This search sought the share of Ga replaced by Al giving GaSb (zinc blende) a volume per atom of 28.56 Å³, within 0.03 Å³. All runs used PBEsol with VASP. Runs were possible only at 0, 25, 50 and 75 %.

At 75 %, the first run gave 29.16 Å³. Since the opening run sat at the edge of the available settings and came out too high, only one direction was left to search. 25 % followed and returned 28.75 Å³. A straight line through the two latest runs gave about 2 % for the target, so the next run was at 0 %, the closest available. It gave 28.55 Å³. As this lay within the tolerance, the search stopped here, having used three runs.